Picking, from films with (11-20) faces, a crystal with a chosen ionisation energy

Suppose an ionisation energy of 5.7 eV is required, within 0.1 eV. Which of 14 films with (11-20) faces provides it? We calculate candidates one at a time, using VASP with MS2. These values were computed on structures relaxed beforehand with r2SCAN. Earlier calculations give the following values of band gap for the candidates.

| candidate | crystal structure | film | band gap (eV) |
|---|---|---|---|
| SiSn(11-20) | wurtzite | 8.5 Å, H-capped | 1.9 |
| MgPbSeS(11-20) | P-6m2 | 9.9 Å | 1.2 |
| CdPbTeSe(11-20) | R3m | 8.5 Å | 1.2 |
| Pb2SeS(11-20) | R-3m | 4.3 Å | 1.8 |
| Al2InBP4(11-20) | P3m1 | 9.4 Å | 1.3 |
| Si2GeSn(11-20) | R3m | 10.3 Å, H-capped | 1.4 |
| AlBPN(11-20) | P3m1 | 11.1 Å | 1.9 |
| MgCdSeS(11-20) | P3m1 | 6.2 Å | 2.7 |
| AlInAs2(11-20) | P3m1 | 8.3 Å | 1.7 |
| Al3Ga2Sb5(11-20) | R3m | 8.7 Å | 0.9 |
| CsAsF6(11-20) | R-3 | 11.1 Å | 6.2 |
| KBrO3(11-20) | R3m | 11.9 Å | 4.4 |
| MgZnTe2(11-20) | R3m | 8.8 Å | 2.4 |
| CdHgSeS(11-20) | R3m | 8.5 Å | 1.3 |

For films with (11-20) faces, a larger band gap mostly goes with a higher ionisation energy, as earlier results show. We use this to choose.

The first candidate is Al2InBP4(11-20), whose ionisation energy comes out as 5.2 eV. As the value falls short of the target, the next candidate should have a larger band gap. This is SiSn(11-20), at 1.9 eV, which gives 5.0 eV. The value for SiSn(11-20) went the wrong way, which shows that band gap alone does not decide the outcome. We go on. To bring the value up, the next candidate has a larger band gap: MgCdSeS(11-20) (2.7 eV). It returns 6.1 eV. Next, a linear estimate gives a band gap of about 2.4 eV, and MgZnTe2(11-20), with 2.4 eV, is the closest candidate left. It gives 5.7 eV. That result matches the target of 5.7 eV, and the search stops after four runs.